Search over 13 films that contain palladium for a surface energy of 1.367 J/m², to within 0.020 J/m². Calculations: EAM in LAMMPS 22 Jul 2025, one crystal at a time. Earlier calculations already give the mean nearest-neighbour distance of every candidate. Listed below.

<table>
<tr><th>candidate</th><th>crystal structure</th><th>film</th><th>mean nearest-neighbour distance (Å)</th></tr>
<tr><td>Co2NiPd(110)</td><td>Pmmm</td><td>6.2 Å</td><td>2.5136</td></tr>
<tr><td>CoPd(11-20)</td><td>R-3m</td><td>8.0 Å</td><td>2.5497</td></tr>
<tr><td>FeCoPd2(110)</td><td>Pmmm</td><td>8.8 Å</td><td>2.5922</td></tr>
<tr><td>PdPt3Mo2(110)</td><td>Pmm2</td><td>6.7 Å</td><td>2.6904</td></tr>
<tr><td>FeNi4Pd2(100)</td><td>C2/m</td><td>4.2 Å</td><td>2.4966</td></tr>
<tr><td>NiPd(100)</td><td>C2/m</td><td>4.3 Å</td><td>2.5317</td></tr>
<tr><td>AgAu3Pd2(100)</td><td>C2/m</td><td>6.9 Å</td><td>2.7594</td></tr>
<tr><td>Co4Pd(010)</td><td>Immm</td><td>7.1 Å</td><td>2.5081</td></tr>
<tr><td>NiPd3(001)</td><td>C2/c</td><td>6.6 Å</td><td>2.6268</td></tr>
<tr><td>FeCo2Pd(110)</td><td>P4mm</td><td>3.7 Å</td><td>2.4522</td></tr>
<tr><td>CoNi2Pd(010)</td><td>C2/m</td><td>6.5 Å</td><td>2.4899</td></tr>
<tr><td>CoNi2Pd2(110)</td><td>I4mm</td><td>5.6 Å</td><td>2.5273</td></tr>
<tr><td>AuPd3(111)</td><td>Cu3Au type</td><td>6.8 Å</td><td>2.7295</td></tr>
</table>

Guide for the search: among films that contain palladium, the mean nearest-neighbour distance and the surface energy have mostly moved in opposite directions in earlier results, a larger mean nearest-neighbour distance going with a lower surface energy.

Run 1: FeCoPd2(110), with a surface energy of 1.624 J/m².

Since the last result is too high, tried PdPt3Mo2(110) (a larger mean nearest-neighbour distance, 2.6904 Å) and got 1.927 J/m².

The result for PdPt3Mo2(110) moved away from the target, against the rule of thumb, so mean nearest-neighbour distance is not all that counts. Carrying on. Since the last result is too high, tried AgAu3Pd2(100) (a larger mean nearest-neighbour distance, 2.7594 Å) and got 1.104 J/m².

From a linear estimate the target should lie at a mean nearest-neighbour distance of about 2.7374 Å. The nearest candidate still untried is AuPd3(111), at 2.7295 Å, which gives 1.354 J/m².

Match found: this is the crystal that was looked for. Search closed.